A survey of crystals of space group Cmmm for a prescribed density of states near the Fermi level

Which of 11 crystals of space group Cmmm has a density of states near the Fermi level of 0.55 states/eV per atom, to within 0.01 states/eV per atom? To answer this, the density of states near the Fermi level is calculated with PW91 in VASP 6.6.1 for one candidate at a time. The structures used here are those obtained from a previous relaxation with PBE.

Each candidate is listed below with its mean atomic mass, which does not need to be calculated.

\begin{tabular}{lr}
\hline
candidate & mean atomic mass (u) \\
\hline
LaNiHgSi & 106.6 \\
CoRu & 80.0 \\
TaIrO4 & 72.9 \\
LaCdNiSi & 84.5 \\
TiAl2 & 33.9 \\
TiTaO4 & 48.8 \\
LaZnNiSi & 72.8 \\
TaNbO4 & 56.3 \\
WMo & 139.9 \\
RuWO4 & 58.2 \\
NbWO4 & 56.8 \\
\hline
\end{tabular}

For crystals of space group Cmmm, earlier results suggest that a higher mean atomic mass usually accompanies a higher density of states near the Fermi level, and the candidates are chosen with this in mind.

The first calculation, for CoRu, gives a density of states near the Fermi level of 1.42 states/eV per atom. The result lies above the target. A candidate with a lower mean atomic mass is therefore selected, namely TiTaO4, at 48.8 u, and its calculation yields 0.56 states/eV per atom. This crystal is therefore the one sought, and the search ends.